This search looks for the biaxial strain in the (001) plane at which the strain normal to the plane of Ge4TeSeS2 (Pm) equals -0.28 % within 0.03 %. Each run is a rev-vdW-DF2 calculation in VASP. The available settings are -2, -1, +1 and +2 %. I cannot run the calculation at any other value.

My first run is at -2 % and gives 0.24 %. So far the result has been too high. A crystal that is stretched in a plane usually gets thinner across it, which is why I chose +1 % for the next run. The result was -0.19 %. A linear estimate from the last two runs puts the target near +1.6 %, so I run at +2 %, the closest setting available. It gives -0.27 %. With that, the target is met and no further runs are needed.